### Thickness of a film with (11-20) faces required for a target electron affinity in ZnSiN2 (P3m1)

The aim is to find the thickness of a film with (11-20) faces at which ZnSiN2 (P3m1) has an electron affinity of 4.046 eV, to within 0.005 eV. Calculations were performed with PBEsol using SIESTA 5.4.2. Before the present calculations, each structure was relaxed with PBE. Calculations are available only at the following settings: 4.6, 7.7, 10.7 and 13.8 Å.

At 10.7 Å, the initial calculation yields 4.058 eV. The result lies above the target. To establish the direction, a second calculation is performed at 4.6 Å, which yields 4.469 eV. The last step went the wrong way. A run on the other side, at 13.8 Å, gives 4.046 eV. This is within the tolerance, and the search ends here.